For Bi2SO2 (I4/mmm), the share of Bi replaced by Sc is sought that yields a density of 6.4 g/cm³, with a tolerance of 0.3 g/cm³. Answers are obtained from MACE-MPA-0 calculations carried out with MACE 0.3.16. The set of settings at which runs were possible comprises 0, 25, 50, 75 and 100 % and no others.

At 0 %, the first result is 9.0 g/cm³.

A result that is too high at the outermost setting leaves only one direction open. The subsequent run therefore used 50 %, for which the value was 6.5 g/cm³.

This value lies within the tolerance, and the search therefore ends after two runs.